The aim here is to find the strain along [001] under uniaxial stress at which Co2NiS4 (spinel) attains a density of 5.261 g/cm³, to within 0.006 g/cm³. The density is computed with PBEsol in VASP. No settings other than -3, -1.5, 0, +1.5 and +3 % were considered in the runs.

Starting at 0 %, the result is 5.206 g/cm³. The current value is too low, and the physics offers a clear guide here: stretching a crystal usually lowers its density. Following this, the search turns to −1.5 %, where the value is 5.235 g/cm³. From a linear estimate based on the last two runs, the target should lie near −2.8 %. A run at the nearest available setting, −3 %, gives 5.263 g/cm³. The value falls within the tolerance, and the search stops here, having used three runs.